Crystals of space group C2/m screened by density

The task is to find, among 12 crystals of space group C2/m, one with a density of 2.18 g/cm³, within 0.20 g/cm³. Candidates are calculated one after another with r2SCAN in the unnamed plane-wave code. Each candidate is listed with its mean atomic mass, which is known beforehand.

| candidate | mean atomic mass (u) |
|---|---|
| Li2PdO3 | 28 |
| Mg2C3 | 17 |
| O | 16 |
| MoTe2 | 117 |
| C | 12 |
| In2Se3 | 93 |
| Pb | 207 |
| Na | 23 |
| HgC2S2N2 | 45 |
| InSe | 97 |
| Ga2O3 | 37 |
| Te | 128 |

Among crystals of space group C2/m, a higher mean atomic mass has mostly gone with a higher density in earlier results. This guides which candidate to try next.

Starting with O, we obtain 2.56 g/cm³. This is too high, so we move to a crystal with a lower mean atomic mass: C, with 12 u. It gives 2.16 g/cm³. The result is within the tolerance, so this is the crystal we were looking for.